To find the biaxial strain in the (110) plane at which TiN (rock salt) has a density of 5.25 g/cm³ (within 0.01 g/cm³), calculations were run with PBE using SIESTA 5.4.2. Calculations exist at -2, -1, 0, +1 and +2 %. Settings in between were not run.

At 0 %, the first calculation gives 5.32 g/cm³. Because stretching a crystal usually lowers its density, a value that is too high tells us which side to search next. The next setting is +1 %, with a result of 5.25 g/cm³. That lies close enough to the target of 5.25 g/cm³, so no further runs are needed.